# Tuning the volume per atom of Co2Ni4Pd (R-3m) by biaxial strain in the (0001) plane

The aim is to find the biaxial strain in the (0001) plane that gives Co2Ni4Pd (R-3m) a volume per atom of 11.958 Å³, to within 0.030 Å³. Runs with PET-OMat-S in UPET settle the question. Runs are available only at the following settings: -1.2, 0, +1.2 and +2.4 %.

A first run at +1.2 % yields 11.773 Å³. Going to +2.4 % is the natural next step, because the value is too low and stretching a crystal usually gives it more volume. The run at +2.4 % gives 11.971 Å³. That is within the tolerance, so the search ends here.